## ScGaIn2O6 (R3) and biaxial strain in the (0001) plane: a step-by-step search for a wanted volume per atom

Our question is at what biaxial strain in the (0001) plane the volume per atom of ScGaIn2O6 (R3) reaches 11.763 Å³, allowing a tolerance of 0.020 Å³. To answer it, we run calculations with PBE in the unnamed code. Only -3.6, -2.4, -1.2 and 0 % are available as settings for the runs, and any answer must be chosen from among them.

We begin with a first run at 0 %, which gives 12.080 Å³.

With a value that is too high, we can use what physics tells us to pick the next setting. In this case stretching a crystal usually gives it more volume, which points toward -2.4 %, and that setting gives 11.765 Å³.

This is close enough to 11.763 Å³ to count as a match, so no further runs are needed. In total we made two runs.